This problem asks for the thickness of a film with (110) faces that brings the mean nearest-neighbour distance of PdPt (P4/mmm) to 2.7447 Å, within 0.0010 Å. Each run is an r2SCAN calculation in VASP. The settings for which runs can be made are limited to 5.8, 9.7, 13.6 and 17.5 Å. Values between or beyond these cannot be calculated.

The first run, at 5.8 Å, gives 2.7183 Å. The first run, at the extreme setting, gave a value that was too low, which leaves only one direction open. The run at 13.6 Å comes next and yields 2.7364 Å. The last step was in the right direction but not large enough, and the next run, at 17.5 Å, gives 2.7450 Å. This lies within the tolerance of the target value, and no further runs are needed.